### Picking one of the films that contain selenium by its ionisation energy

The target was an ionisation energy of 4.0 eV, within 0.1 eV, and the candidates were 12 films that contain selenium. I calculated them one at a time with PBEsol in GPAW 26.7.0.

I started from the mean nearest-neighbour distance values that earlier calculations had produced for the candidates:

| candidate | crystal structure | film | mean nearest-neighbour distance (Å) |
|---|---|---|---|
| Sn3Te2Se(010) | C2/m | 13.1 Å | 2.8851 |
| Ge4SnTe3Se2(010) | Cm | 6.2 Å | 2.6183 |
| GaCuSeS(11-20) | P3m1 | 7.7 Å | 2.3197 |
| CsKSe(110) | half-Heusler | 11.3 Å | 3.3247 |
| Y2SeC(11-20) | – | 7 Å, Se at the surface | 2.4241 |
| MgZnSe2(10-10) | P6_3mc | 7.1 Å | 2.4107 |
| SnSe(001) | rock salt | 14.9 Å | 2.8389 |
| GeSe2(010) | Fdd2 | 15.7 Å | 2.3813 |
| Zn2TeSe(11-20) | P3m1 | 4.1 Å | 2.4157 |
| GaAgSe2(110) | I-42d | 6.3 Å | 2.4229 |
| OsSe2(001) | Pa-3 | 11.9 Å | 2.4079 |
| Ca2Ge2Te3Se3(010) | Cm | 4.8 Å | 2.6291 |

I relied on a trend seen in earlier results for films that contain selenium: a larger mean nearest-neighbour distance mostly came with a lower ionisation energy.

The first candidate was CsKSe(110), and its ionisation energy came out as 3.3 eV. The result was below the target, so the next candidate needed a smaller mean nearest-neighbour distance. I chose SnSe(001) (2.8389 Å), which gave 4.1 eV. With this crystal inside the tolerance, the search was complete after two runs.